To find out at which strain along [110] under uniaxial stress the volume per atom of VO2 (P4_2/mnm) equals 9.61 Å³ within 0.01 Å³, a series of r2SCAN runs was made in VASP 6.6.1. Keep in mind that results exist only at -2.25, -1.5, -0.75 and 0 %.

The first run, at 0 %, gives 9.76 Å³.

So far the result is too high. We know that stretching a crystal usually gives it more volume, so the search moves to -1.5 %. That run gives 9.66 Å³.

Going by a straight line through the last two runs, the target should be at about -2.25 %. Running at the nearest setting, -2.25 %, gives 9.61 Å³.

It is within the tolerance, so the search is done after three runs.